To find the strain along [001] under uniaxial stress at which Si5Ge (Imm2) has a minimum direct gap of 1.645 eV (within 0.004 eV), I ran G0W0@PBE calculations in VASP. All geometries come from an earlier relaxation with PBEsol. Only 0, +1, +2 and +3 % are available as settings for the runs.

A first calculation at 0 % returns 1.558 eV. The first result, taken at the outermost setting, was under the target. The search can only move one way from there, so +2 % followed, giving 1.618 eV. Drawing a straight line through the last two results gives roughly +2.9 %. The next run is at +3 %, the nearest available setting, and gives 1.645 eV. That meets the target within the tolerance, and the search ends there.